For GaS (P6_3mc), the shear strain between [1-100] and [11-20] giving a band gap of 1.69 eV (within 0.01 eV) is determined by r2SCAN+rVV10 calculations in VASP. Structural relaxation preceded these calculations and was done with PBE+D3(BJ). Calculations are available only at 0, +1.12, +2.25 and +3.38 %.

At 0 %, the first run yields 1.80 eV.

With the value of the first run too high at the extreme setting, the search can proceed in one direction only. It continues with +2.25 %, giving 1.70 eV. The result meets the target of 1.69 eV within tolerance, so the search stops here, after two runs.